Volume per atom of In2AsP (Pm) as a function of biaxial strain in the (001) plane

This part of the data set records a search for the biaxial strain in the (001) plane that brings the volume per atom of In2AsP (Pm) to 27.13 Å³, to within 0.03 Å³, using calculations with PBEsol in VASP. Because runs are possible only at -0.5, 0, +0.5 and +1 %, any setting outside this list lies beyond what the data set can address.

The initial run is made at 0 % and gives 26.79 Å³.

The value so far was too low, and since stretching a crystal usually gives it more volume, the search moved to +1 %, which gave 27.15 Å³.

This meets the target of 27.13 Å³ within the tolerance, and the search stopped after two runs in total.

An interpolation between the runs places the setting for exactly 27.13 Å³ at about +0.944 %.